The aim was to find the biaxial strain in the (100) plane at which the density of Sr2NbAlO6 (P4/mmm) reached 5.55 g/cm³, within 0.01 g/cm³. This was determined by calculations with r2SCAN in VASP 6.6.1. At no setting other than -3, -2, -1 and 0 % was a run possible.

The search began at −3 %, where the calculation gave 5.63 g/cm³.
It was known that stretching a crystal usually lowers its density. As the value was too high, −1 % was chosen next, and it gave 5.47 g/cm³.
A linear estimate from the last two runs gave about −2.0 %, and the calculation was therefore made at −2 %, the nearest setting, yielding 5.55 g/cm³.
This was within the tolerance, and the search ended.